Which biaxial strain in the (001) plane brings the maximum zone-centre phonon frequency without LO shift of NaIO4 (I4_1/a) to 795.8 cm⁻¹, give or take 0.5 cm⁻¹? The calculations below, done with PBE in VASP, settle it. Runs were only possible at -3, -1.5, 0, +1.5 and +3 %, so the answer is limited to those points.

Starting at 0 %, the result is 797.7 cm⁻¹.

Since the value is too high and a single point gives no direction, I tried −3 % next, which gives 805.4 cm⁻¹.

Moving that way didn't help, so the run goes to +1.5 % instead. It gives 795.6 cm⁻¹.

Close enough: the result is within tolerance, and three runs were needed in total.